## Search over biaxial strain in the (100) plane for a prescribed volume per atom of Ti3TaSi4 (Pmmm)

This section describes a search for the biaxial strain in the (100) plane that brings the volume per atom of Ti3TaSi4 (Pmmm) to 15.025 Å³, within 0.010 Å³. All runs use PET-OMat-S in UPET. Calculations are available only at the following settings: -0.5, 0, +0.5 and +1 %.

An initial calculation at +1 % yields 15.187 Å³. The present value is too high. As stretching a crystal usually gives it more volume, the appropriate next setting is 0 %. The calculation at this setting gives 15.032 Å³. At 0 %, the value of 15.032 Å³ is sufficiently close to 15.025 Å³. In total, two runs were needed.